At what share of Cd replaced by Zn does MnCdTe2 (P312) have a density of states near the Fermi level of 0.499 states/eV per atom, within 0.005 states/eV per atom? This is determined by calculation, using LDA in GPAW. Relaxed structures from PBE served as the starting point for these calculations. Runs are limited to 0, 33.3, 66.7 and 100 %, and no intermediate settings are available.

The first run, at 66.7 %, gives 0.568 states/eV per atom. The value is above the target. With only one point the direction is unknown, so we tried 0 %, which gives 0.485 states/eV per atom. The results at 0 % and 66.7 % straddle the target. A run at 33.3 %, in between, gives 0.510 states/eV per atom. No setting meets the tolerance. The target of 0.499 states/eV per atom lies between the results for 0 % and 33.3 %, which are neighbouring settings, but neither is close enough. The nearer is 33.3 %, at 0.510 states/eV per atom. A straight line between the two results reaches the target at about 19 %.